For WMo3N4 (P-6m2), we search for the shear strain between [11-20] and [1-100] that gives a mean nearest-neighbour distance of 2.1399 Å within 0.0006 Å, using PBEsol in VASP 6.6.1. For this question, the data set offers runs at 0, +1.2, +2.4 and +3.6 % and nowhere else.

At 0 %, the first calculation yields 2.1439 Å. A value that is too high at the outermost setting leaves only one direction open. The search therefore tries +1.2 % next and obtains 2.1398 Å. This value falls within the tolerance of the target, so the search ends here after two runs. Interpolating the results, we estimate that exactly 2.1399 Å occurs at about +1.17 %.